The question is which of 10 crystals that contain silicon has a density of 2.955 g/cm³, within 0.300 g/cm³. I calculated the density one candidate at a time with PBE in VASP.

I started from the mean atomic mass, which is known for all candidates:

| candidate | structure | mean atomic mass (u) |
|---|---|---|
| ZrHfMn2Si2 | P-62m | 73 |
| WSi2 | P6_222 | 80 |
| NbSi2O6 | C222 | 27 |
| Si5GePb2 | Cm | 78 |
| Ta3SiC4 | P-43m | 77 |
| LaIr2Si2 | P4/nmm | 116 |
| NaLiSi4N6 | Cm | 19 |
| LaNiHgSi | Cmmm | 107 |
| Mg3In3Si2 | Pm | 59 |
| ZrSi5C6 | R3 | 25 |

Among crystals that contain silicon, a higher mean atomic mass has mostly gone with a higher density in earlier results. I relied on that when picking candidates.

1. For Si5GePb2, my first candidate, the density is 5.143 g/cm³.
2. With the value too high, the next candidate is Mg3In3Si2, with a lower mean atomic mass (59 u). It yields 4.267 g/cm³.
3. A linear estimate from the last two results gives a mean atomic mass of roughly 31 u, so I went with NbSi2O6 (27 u), the closest left, and got 2.705 g/cm³.

So this is the crystal I was looking for.